Which of 11 crystals of space group R3 that contain oxygen has a minimum direct gap of 3.9 eV, within 0.1 eV? Candidates are calculated one at a time with PBE in SIESTA 5.4.2. Before these calculations, the structures were relaxed with PBEsol. The table gives the known mean atomic mass for every candidate.

```
candidate	mean atomic mass (u)
LiTaNbHO6	37.78
NaLiTa2O6	48.78
Mg2Zn3CdO6	37.76
Y2Sc4O9	33.44
AlIn3O6	46.74
TaNbAg2O6	58.56
Sc3Ga3WO12	37.89
ZnSnBi2O6	69.80
Mg2SiGeO6	24.53
Al3GaO6	24.67
YAl2GaO6	30.86
```

Earlier results are available for crystals of space group R3 that contain oxygen. They show that the minimum direct gap mostly falls as the mean atomic mass rises, so a higher mean atomic mass points to a smaller minimum direct gap. This guides the selection.

For YAl2GaO6, the first candidate, the minimum direct gap is 4.4 eV. The result is above the target. A higher mean atomic mass is chosen next: LiTaNbHO6, with 37.78 u, which gives 3.2 eV. Drawing a straight line through the last two results gives a mean atomic mass near 33.74 u. Y2Sc4O9, with a mean atomic mass of 33.44 u, is the nearest candidate left and yields 3.8 eV. This crystal meets the target within the tolerance. The search is complete.